The question here is which biaxial strain in the (0001) plane brings the band gap of Al2SbP (R3m) to 0.337 eV, within 0.006 eV. I ran LDA in FLEUR MaX-R8.1 to find it. I used structures relaxed with r2SCAN as input for these calculations. The available runs cover -1.2, 0, +1.2 and +2.4 % and nothing in between.

At 0 % the result is 0.322 eV. Since the result is too low and one point gives no direction, I add a run at +2.4 %. It gives 0.218 eV.

The last step went the wrong way, so I try −1.2 %, on the other side. It gives 0.354 eV. No available setting hits the target of 0.337 eV within the tolerance. It lies between the results of −1.2 % and 0 %, which are next to each other. Of these two, 0 % comes closest, giving 0.322 eV. By a straight line between them, the target would be reached at about −0.6 %.

I list the runs below in the same order as I carried them out.

| strain (%) | band gap (eV) |
|---|---|
| 0 | 0.322 |
| 2.4 | 0.218 |
| −1.2 | 0.354 |